**Searching crystals that contain tellurium for a wanted effective hole mass**

I looked for an effective hole mass of 2.643 mₑ, within 0.010 mₑ, among 10 crystals that contain tellurium. Each candidate was calculated in turn, using PBEsol in VASP. Below is what earlier calculations give for the minimum direct gap of each candidate.

| candidate | structure | minimum direct gap (eV) |
|---|---|---|
| GaInHgTe4 | I-4 | 0.6 |
| PbTe | P6_3/mmc | 1.0 |
| Mg2Zn2CdTe5 | Imm2 | 1.4 |
| Cd3Te3O10 | P2_1 | 2.2 |
| Mg5Te4S | R3m | 1.8 |
| AlGaCu2Te2Se2 | C2 | 0.4 |
| CdCu2SiTe4 | I-42m | 0.4 |
| CdPb3Te2Se2 | R3m | 0.6 |
| Cd2Pb2TeS3 | R3m | 0.7 |
| Ge3Te2S | Cm | 0.4 |

Earlier results for crystals that contain tellurium show that those with a larger minimum direct gap mostly have a larger effective hole mass. I used that to pick the next candidate.

First up was GaInHgTe4. The result was 0.130 mₑ.

The result was below the target. So I went to a larger minimum direct gap and chose Cd3Te3O10 (2.2 eV). That gave 2.650 mₑ.

That matches 2.643 mₑ within the tolerance. This is the one. It took two runs.